Search among crystals that contain molybdenum for a target minimum direct gap

I looked among 15 crystals that contain molybdenum for a minimum direct gap of 1.10 eV, within 0.03 eV. The minimum direct gap was calculated for one candidate after another, with PBE+D3(BJ) in VASP.

Earlier calculations give the volume per atom of all candidates, as listed below.

| candidate | structure | volume per atom (Å³) |
|---|---|---|
| WMoSe4 | P-6m2 | 19.8 |
| WMoSe4 | Pmmn | 19.8 |
| W2Mo2Se7S | Pm | 19.5 |
| W2Mo2Te5S3 | Pm | 22.0 |
| Mo4Se7S | Pm | 19.4 |
| Mo4TeSe4S3 | Pm | 19.3 |
| Mo2SeS3 | Pmc2_1 | 17.9 |
| WMo3S8 | P-6m2 | 17.3 |
| Mo4Te3SeS4 | Cm | 20.1 |
| W2MoSe2S4 | P3m1 | 18.1 |
| W3MoS8 | Imm2 | 17.4 |
| WMoSe4 | Pmma | 19.8 |
| WMo3Se8 | P-6m2 | 19.8 |
| WMo3Te2Se3S3 | Pm | 20.0 |
| WMoTe3S | Cm | 22.6 |

I relied on a trend seen in earlier results for crystals that contain molybdenum: where the volume per atom is larger, the minimum direct gap mostly falls.

1. My first calculation was for WMoSe4 (Pmma). The result is 1.05 eV.
2. That is too low, so I turned next to a crystal with a smaller volume per atom: W2Mo2Se7S, whose volume per atom is 19.5 Å³. It gives 1.08 eV.

This crystal meets the target of 1.10 eV, and I ended the search here.